The question was which of these 13 crystals that contain germanium has an effective hole mass of 0.47 mₑ, give or take 0.08 mₑ. I ran the candidates one by one with r2SCAN in VASP.

These are the minimum direct gaps from earlier calculations, one per candidate.

\begin{tabular}{lrr}
\hline
candidate & structure & minimum direct gap (eV) \\
\hline
Si3Ge5Sn2 & Imm2 & 0.590 \\
ZrGe2O6 & Immm & 1.484 \\
MgGe3O7 & C2 & 3.745 \\
HfGeO3 & R3m & 4.074 \\
Si2Ge2Sn & Cm & 0.754 \\
Ge2Bi2Te3S2 & Cm & 0.809 \\
Ge4Sn4Te7Se & Cm & 0.502 \\
Hg2Ge2N3Cl3 & R3 & 0.625 \\
Si3Ge & Pmm2 & 0.829 \\
CdGeTeS & R3m & 0.930 \\
Ge2TeS & Cm & 0.758 \\
Si3Ge2O10 & Imm2 & 5.420 \\
Ge5Te4S & Cm & 0.811 \\
\hline
\end{tabular}

For crystals that contain germanium, earlier results show a clear trend. A larger minimum direct gap usually means a larger effective hole mass. So I picked candidates with that in mind. First up was Si3Ge2O10. The result was 2.11 mₑ. Too high. Next was MgGe3O7, with a smaller minimum direct gap of 3.745 eV. The result was 3.94 mₑ. MgGe3O7 went the wrong way, despite the rule of thumb. Minimum direct gap clearly isn't the whole story. The search continued. Since the value is too high, the next candidate has a smaller minimum direct gap: Ge4Sn4Te7Se, with 0.502 eV. Result: 0.15 mₑ. A straight line through the last two results puts the target at a minimum direct gap of about 0.776 eV. Of those left, Ge2TeS comes nearest, at 0.758 eV. It gave 0.33 mₑ. The result was below the target. So I went to a larger minimum direct gap and chose CdGeTeS (0.930 eV). That gave 0.42 mₑ. This one fits, so I stopped here.